### The density of crystals of space group Pm-3m that contain oxygen and the choice of a suitable crystal

Among 11 crystals of space group Pm-3m that contain oxygen, one is sought whose density equals 4.8 g/cm³ within 0.2 g/cm³. The candidates are calculated one after the other with PET-OMAD-S in UPET 0.3.1.

The following table gives the mean atomic mass of all candidates, as known beforehand.

```
candidate	mean atomic mass (u)
Ba3PbO	127.0
Sr4SO3	53.8
Mg3ZnO4	25.3
ZnCd3O4	58.3
MgZn3O4	35.6
Sr3CaO4	45.9
Li8SO3	11.3
Sc3GaO	44.1
Ca4S3O	34.1
Ca4SO3	30.0
BaCd3O4	67.3
```

Since earlier results for crystals of space group Pm-3m that contain oxygen show that a higher mean atomic mass mostly accompanies a higher density, this relation serves as a guide in choosing among the candidates.

For Li8SO3, the first candidate, the calculation gives 1.9 g/cm³. Since the value is too low, a candidate with a higher mean atomic mass is chosen, namely ZnCd3O4 (58.3 u). The calculation gives 7.9 g/cm³. The last two results suggest, by a linear estimate, a mean atomic mass of about 34.0 u. Ca4S3O is closest among those left, at 34.1 u. It yields 2.8 g/cm³. The last two results, joined by a straight line, point to a mean atomic mass of about 43.6 u. The nearest candidate left is Sc3GaO (44.1 u), which gives 4.6 g/cm³. As this agrees with the target value of 4.8 g/cm³ within the tolerance, this crystal is the one sought.